Selecting one of the crystals of space group P-6m2 by mean nearest-neighbour distance

Among 14 crystals of space group P-6m2, one is sought whose mean nearest-neighbour distance equals 2.66 Å to within 0.03 Å. Calculations with PBE in VASP 6.6.1 are made for a single candidate at a time.

The mean atomic mass is already known for every candidate and is listed below.

| candidate | mean atomic mass (u) |
|---|---|
| Na2NbZnO4 | 33.5 |
| AlCo6Mo | 59.6 |
| SrPdPt4 | 162.4 |
| TaV2N3 | 54.1 |
| LaGePb | 139.6 |
| InCu4Ge | 73.6 |
| Ta3Mn3Sn2 | 118.1 |
| CaCdAsCl | 65.7 |
| V2CuAuTe4 | 109.1 |
| Ni2SeS | 57.1 |
| TiBeB | 22.6 |
| Cu2SnBi | 113.7 |
| Hf4AlGeC2 | 104.7 |
| Y2MnCoO6 | 38.8 |

Earlier results for crystals of space group P-6m2 show that those with a higher mean atomic mass mostly have a larger mean nearest-neighbour distance, and this guides the choice of candidates.

The search starts with InCu4Ge, which gives 2.57 Å.

The value falls short of the target, so the next candidate should have a higher mean atomic mass. Hf4AlGeC2, at 104.7 u, gives 2.44 Å.

With Hf4AlGeC2 the value drifted away from the target instead of approaching it. This indicates that the mean atomic mass is not the whole story, and the search continues. With the value below the target, a candidate with a higher mean atomic mass is needed, and LaGePb (139.6 u) gives 3.05 Å.

Linear estimate from the last two results: mean atomic mass about 117.3 u. Closest remaining candidate: Ta3Mn3Sn2, at 118.1 u. Result: 2.72 Å.

Drawing a straight line through the two latest results gives a mean atomic mass of about 114.2 u. Cu2SnBi, with 113.7 u, is the nearest of those remaining and gives 2.66 Å.

With this the search is complete after five runs: this is the crystal required.